**Crystals that contain gallium screened for a target longitudinal speed of sound**

Calculations with MACE-MPA-0+D3(BJ) (MACE) were run on one candidate after the other to find which of 11 crystals that contain gallium has a longitudinal speed of sound of 3.91 km/s, with a tolerance of 0.09 km/s. From earlier calculations, the mean nearest-neighbour distance is already known for every candidate. These values are collected below.

\begin{tabular}{lrr}
\hline
candidate & structure & mean nearest-neighbour distance (Å) \\
\hline
GdGaO3 & R3c & 2.0255 \\
Lu2GaInO6 & R3 & 2.0721 \\
GaIn3Sb2As2 & P-4m2 & 2.6630 \\
Li4GaIn3Se8 & R3m & 2.4580 \\
LiGaSe2 & I-42d & 2.4441 \\
AlGa3SbAs3 & R3m & 2.4842 \\
Ga2GeS & I-42d & 2.4130 \\
AlGa3In2Sb5As & Cm & 2.6200 \\
Ga2InSb2As & Cm & 2.5721 \\
Sc2GaInO6 & Cm & 1.9530 \\
Sc3Al4GaN8 & Cm & 1.9300 \\
\hline
\end{tabular}

The choice of candidates was guided by earlier results for crystals that contain gallium, in which those with a larger mean nearest-neighbour distance mostly show a lower longitudinal speed of sound.

To begin, GdGaO3 is taken, giving a longitudinal speed of sound of 4.94 km/s.

Too high. A crystal with a larger mean nearest-neighbour distance is chosen, Lu2GaInO6 (2.0721 Å), and gives 5.47 km/s.

With Lu2GaInO6, the result departs from the target instead of approaching it, so the mean nearest-neighbour distance cannot be the only factor. As the value is above the target, LiGaSe2 is chosen next for its larger mean nearest-neighbour distance of 2.4441 Å, and it gives 3.95 km/s.

This matches 3.91 km/s within the tolerance, and the search ends with this crystal.